A crystal with a set band gap among crystals of space group P4/m

Search over 13 crystals of space group P4/m. Target band gap: 3.35 eV within 0.20 eV. Each candidate is a separate HSE06@PBE calculation in GPAW. The input structures had been relaxed with PBEsol first.

Candidates and their known mean atomic mass:

| candidate | mean atomic mass (u) |
|---|---|
| Sr2ZrSnO6 | 48 |
| Li2TaNbO6 | 38 |
| TaNbAg2O6 | 59 |
| Li2WSnO6 | 41 |
| Sr4Zr3HfO12 | 50 |
| Li2NbSbO6 | 32 |
| Na2TaNbO6 | 42 |
| Sr2ZrPbO6 | 57 |
| Sr4Ta2AlGaO12 | 50 |
| HfSnPb2O6 | 81 |
| Cs2ZnSnI6 | 121 |
| Cs2GeSnI6 | 122 |
| Cs2SnPbCl6 | 80 |

Earlier results for crystals of space group P4/m show a trend. Those with a higher mean atomic mass mostly have a smaller band gap. This guides the choice of the next candidate. First: Sr2ZrSnO6. Result: 5.18 eV. The result is above the target. HfSnPb2O6 has a higher mean atomic mass (81 u) and is tried next. It gives 3.45 eV. This is the crystal the search was for. The search ends.